## Searching crystals of space group R3m that contain nitrogen for a given volume per atom

Here the goal is a volume per atom of 12.8 Å³, to within 0.4 Å³, among 16 crystals of space group R3m that contain nitrogen. I did the calculations one by one with LDA in SIESTA. I started from the mean atomic mass, which is known for all candidates:

```
candidate,mean atomic mass (u)
HfTaCN,96.4
AgBiNCl,91.6
LiYNCl,36.3
InBSbN,65.3
ScAuIN,95.7
AuBiNCl,113.9
CuBiNCl,80.5
TiNbN2,42.2
BiSbAsN,104.9
TiNbCN,41.7
Hf2V2N3,71.6
InBN2,38.4
AlGaIn2N4,47.8
Ga7As5N2,63.6
BN,12.4
TaNbCN,75.0
```

In earlier results for crystals of space group R3m that contain nitrogen, the ones with a higher mean atomic mass mostly had a larger volume per atom, which is what I used here.

First I calculated InBN2 and got 10.2 Å³.

That is too low. The next candidate has a higher mean atomic mass. It is Ga7As5N2, at 63.6 u, and it gives 19.1 Å³.

A straight line through the last two results puts the target at a mean atomic mass of about 45.8 u. Of the candidates left, AlGaIn2N4 comes nearest with 47.8 u, and it gives 12.9 Å³.

That matches 12.8 Å³, so this is the crystal I was after, found in three runs.